### Search for a target effective hole mass among crystals of space group R3m

The search covers 14 crystals of space group R3m, with the goal of an effective hole mass of 0.749 mₑ to within 0.020 mₑ. Candidates are calculated one by one with r2SCAN as implemented in VASP.

The following table summarizes the band gap of the candidates, as obtained in earlier calculations.

| candidate | band gap (eV) |
|---|---|
| Y2Sc2InN5 | 0.98 |
| ZrTiSn2O6 | 2.32 |
| TaCu3SeS3 | 2.00 |
| Al4AsP3 | 1.66 |
| SrSbH | 0.61 |
| Ga7As3P4 | 1.36 |
| Hf4NiPt3Ge4 | 0.89 |
| Zn3CdHgS5 | 1.17 |
| Ba3AsPO8 | 5.20 |
| Sc4Al3N7 | 0.68 |
| AlB4P4N | 1.38 |
| MgZnCd2O4 | 0.71 |
| MgHg2PbTe4 | 0.47 |
| In5B2N7 | 0.37 |

Earlier results for crystals of space group R3m show that those with a larger band gap mostly have a larger effective hole mass. This guides the choice of candidates.

1. The calculation for MgHg2PbTe4, the first candidate, gives 0.205 mₑ.
2. Because the last result is too low, the search moves to a crystal with a larger band gap, namely AlB4P4N (1.38 eV). The result is 0.400 mₑ.
3. The result lies below the target, so the search turns to TaCu3SeS3, whose band gap of 2.00 eV is larger. Its calculated value is 0.757 mₑ.

That result is within the tolerance, so this is the crystal that was sought.